**Setting the band gap of Ge3Sn5O8 (Imm2) through the biaxial strain in the (001) plane**

Which biaxial strain in the (001) plane gives Ge3Sn5O8 (Imm2) a band gap of 0.91 eV, within 0.02 eV? Runs with HSE06@PBE in GPAW 26.7.0 settle the question. Before these calculations, the structures had been relaxed with r2SCAN+rVV10. Calculations are available only at the following settings: 0, +0.75, +1.5 and +2.25 %.

The search begins at 0 %, with a result of 0.78 eV.

A value that is too low at an extreme setting leaves one direction open. The search moves to +1.5 %, which gives 1.04 eV.

By a linear estimate, the target lies at about +0.75 %. The next run uses the nearest available setting, +0.75 %, and gives 0.92 eV.

This is within the tolerance, which ends the search after three runs.